Which biaxial strain in the (0001) plane gives Si2GeC (R3m) a mean nearest-neighbour distance of 2.0442 Å, within 0.0004 Å? Runs with PET-OMat-S in UPET settle it. Calculations are limited to the settings -1, -0.5, 0, +0.5 and +1 %.

The run at +0.5 % comes first and returns 2.0465 Å. The value so far is too high. Since stretching a crystal usually moves its atoms apart, the next setting is −0.5 %, which gives 2.0421 Å. From a straight line through the last two points, the target lies at about −0.02 %. At 0 %, the nearest available setting, the run gives 2.0440 Å. The result is close enough to 2.0442 Å, and the search ends here.